The question is which of 13 crystals that contain sulfur has a minimum direct gap of 3.482 eV, within 0.100 eV. I calculated the minimum direct gap for one candidate at a time, with HSE06 in the unnamed plane-wave code. Before these calculations, the structures were relaxed with PBE. The mean atomic mass is already known for each candidate. Here it is:

| candidate | structure | mean atomic mass (u) |
|---|---|---|
| Au2BiSbS4 | Cc | 106.61 |
| TaCu3S4 | P-43m | 62.48 |
| VCu3S4 | P-43m | 46.23 |
| Cd3TeS2 | P3m1 | 88.16 |
| NbCu3S4 | P-43m | 51.47 |
| Li2GeS3 | Cc | 30.45 |
| CdHgTeS | P-4m2 | 118.16 |
| TiZnCu2S4 | I-4 | 46.07 |
| YbS | rock salt | 102.56 |
| Zn3Se2S | Cmcm | 64.36 |
| MgZn3S4 | R-3m | 43.59 |
| ZnHgTeS | P-4m2 | 106.41 |
| Na3LiFe4S8 | P1 | 34.74 |

Earlier results tell us something about crystals that contain sulfur. When the mean atomic mass is higher, the minimum direct gap is mostly smaller. I relied on that.

YbS came first. Its minimum direct gap is 1.104 eV.

The result is below the target. I moved to a crystal with a lower mean atomic mass, Li2GeS3 with 30.45 u. It comes out at 3.471 eV.

That settles it, after two runs in total.